Goal: find the biaxial strain in the (100) plane at which the band gap of Al3GaSb3As (Cm) reaches 0.53 eV, within 0.02 eV. We run PBEsol calculations in GPAW. We can run the calculations only at -2, -1, 0, +1 and +2 %.

At 0 % the calculation returns 0.41 eV.

Below target, direction unknown. Second run at -2 %: 0.53 eV.

This is within the tolerance, so the search stops here.